**Searching crystals that contain tantalum for a given mean nearest-neighbour distance**

Problem: find a crystal among 11 crystals that contain tantalum with a mean nearest-neighbour distance of 1.81 Å, within 0.03 Å. Method: calculate the mean nearest-neighbour distance with r2SCAN in GPAW 26.7.0, candidate by candidate. The following table gives the known mean atomic mass for each candidate.

| candidate | mean atomic mass (u) |
|---|---|
| TaRuC2 (P-6) | 76.5 |
| ScTaO4 (I-4m2) | 48.3 |
| LiTaRu2 (Heusler) | 97.5 |
| Ta2WC3 (P-3m1) | 97.0 |
| TaVO5 (Pmm2) | 44.6 |
| Ta3Ge (Pm-3n) | 153.9 |
| TiTa2NbC4 (P2/m) | 68.8 |
| TaNb3As2P2 (Pmm2) | 83.9 |
| TaWMo2Si8 (Pmmm) | 65.1 |
| ZrTaInC (P-6m2) | 99.8 |
| TaCu3Se2S2 (Cmm2) | 74.2 |

Among crystals that contain tantalum, a higher mean atomic mass mostly goes with a larger mean nearest-neighbour distance, according to earlier results. We use this to choose the next candidate. We begin with ZrTaInC. Its mean nearest-neighbour distance comes out as 2.44 Å. To bring the value down, we pick a crystal whose mean atomic mass is lower: TaVO5, at 44.6 u. The result is 1.79 Å. Since this result lies within the tolerance, this crystal is the one sought.